Screening crystals that contain phosphorus for their longitudinal speed of sound

Which of 10 crystals that contain phosphorus has a longitudinal speed of sound of 4.499 km/s, within 0.200 km/s? To find out, the longitudinal speed of sound is calculated with PET-OMat-S in UPET for one candidate at a time. As a guide, the following table lists the known mean atomic mass of each candidate.

```
candidate	structure	mean atomic mass (u)
AlIn3P4	P-43m	61.9
CdPbP2	I-42d	95.4
B2PN	P3m1	16.7
Si3P4	P-43m	29.7
Al3Ga2Sb4P	R3m	73.8
LuScBiP	P2_1/m	115.0
Ru4BiP	P4mm	107.4
Mn2P	I4/mcm	46.9
Al3GaIn2P6	P3m1	47.2
InTlAsP	Pmm2	106.3
```

We know from earlier results that, within crystals that contain phosphorus, a higher mean atomic mass usually comes with a lower longitudinal speed of sound, and we let this guide the choice.

We begin with Ru4BiP, whose longitudinal speed of sound comes out at 4.236 km/s. Too low. Following the rule of thumb, we move to a lower mean atomic mass and calculate InTlAsP (106.3 u), which gives 3.595 km/s. Contrary to the rule of thumb, InTlAsP takes us further from the target. The mean atomic mass evidently does not decide the matter alone, and we continue. To raise the value, the next candidate is CdPbP2, with a lower mean atomic mass, namely 95.4 u. Its result is 3.659 km/s. This is too low, so the next candidate should have a lower mean atomic mass. We take Al3Ga2Sb4P, with a mean atomic mass of 73.8 u, and obtain 4.592 km/s. With this value inside the tolerance, the search is complete after four runs, and this crystal is the one sought.